Selecting a crystal by band gap from crystals of four elements

The task is to find, among 12 crystals of four elements, one with a band gap of 1.84 eV within 0.20 eV. Candidates are calculated one by one with GLLB-SC in GPAW. All structures come from an earlier relaxation with PBEsol. The mean atomic mass of the candidates, known in advance, is listed below.

```json
[
  {"candidate": "Sc2AlGaO6", "structure": "R3", "mean atomic mass (u)": 28.3},
  {"candidate": "AlGa2SbP2", "structure": "Imm2", "mean atomic mass (u)": 58.4},
  {"candidate": "Mg5HgTe5S", "structure": "Cm", "mean atomic mass (u)": 82.7},
  {"candidate": "Sr2TaAlO6", "structure": "I4/m", "mean atomic mass (u)": 47.9},
  {"candidate": "Zr2Si3GeN8", "structure": "R3m", "mean atomic mass (u)": 32.2},
  {"candidate": "Rb2TlBiCl6", "structure": "Fm-3m", "mean atomic mass (u)": 79.7},
  {"candidate": "HfSnSe2S2", "structure": "C2", "mean atomic mass (u)": 86.5},
  {"candidate": "Zr2HfGeO8", "structure": "I-4", "mean atomic mass (u)": 46.8},
  {"candidate": "MgCd3Te2Se2", "structure": "P3m1", "mean atomic mass (u)": 96.8},
  {"candidate": "BaHfGa2O6", "structure": "I-42m", "mean atomic mass (u)": 55.1},
  {"candidate": "ZnSnSeS", "structure": "R3m", "mean atomic mass (u)": 73.8},
  {"candidate": "Pb6Te2SeS3", "structure": "C2/m", "mean atomic mass (u)": 139.5}
]
```

Earlier results for crystals of four elements show that those with a higher mean atomic mass mostly have a smaller band gap. This guides the choice among the candidates.

First comes Sc2AlGaO6. Its band gap is 7.76 eV. To lower the result, a crystal with a higher mean atomic mass is taken: MgCd3Te2Se2 (96.8 u). Its result is 1.07 eV. The last two results, joined by a straight line, call for a mean atomic mass near 88.9 u. Among those left, HfSnSe2S2 (86.5 u) is closest. It gives 2.09 eV. After three runs, no crystal has been found. The results and the guiding rule place the mean atomic mass of the wanted crystal between 86.5 u and 96.8 u. None of the remaining candidates has a mean atomic mass in this interval. The nearest value, 2.09 eV, belongs to HfSnSe2S2.